**Looking among crystals that contain lead for one with the wanted maximum zone-centre phonon frequency without LO shift**

The task is to pick out, from 14 crystals that contain lead, a crystal whose maximum zone-centre phonon frequency without LO shift is 248.4 cm⁻¹ within 10.0 cm⁻¹. Each candidate is calculated in turn with PET-MAD-S 1.6, using UPET 0.3.1. From earlier calculations, the bulk modulus of each candidate is already known. Here they are:

```
candidate         bulk modulus (GPa)
Sn5PbTe6 (C2/m)                   38
Pt2SiPb (Pmc2_1)                 117
MgCu2PbTe4 (I-4)                  42
Pb2BrN (R-3m)                     56
Pb2SbBr (P4/mmm)                  39
Pb4P (I4/mmm)                     30
K2SiPbTe4 (C2/m)                  28
Pb5SeS4 (C2/m)                    54
CaPb2P2 (P-3m1)                   33
CdPb3S4 (R-3m)                    61
SiGePb2O8 (C2/m)                 197
Ge7Pb (Amm2)                      54
SnPb3Te4 (C2/m)                   39
Ge2SnPb3 (P3m1)                   42
```

Among crystals that contain lead, a higher bulk modulus has mostly gone with a higher maximum zone-centre phonon frequency without LO shift in earlier results. That helped decide which candidate to try. The first candidate was Pb2SbBr, with a maximum zone-centre phonon frequency without LO shift of 97.9 cm⁻¹. Since the result is below the target, I moved to a higher bulk modulus and took CdPb3S4 (61 GPa), which gave 248.3 cm⁻¹. That matches the target of 248.4 cm⁻¹ within the tolerance, so this is the crystal I was looking for. It took two runs to find it.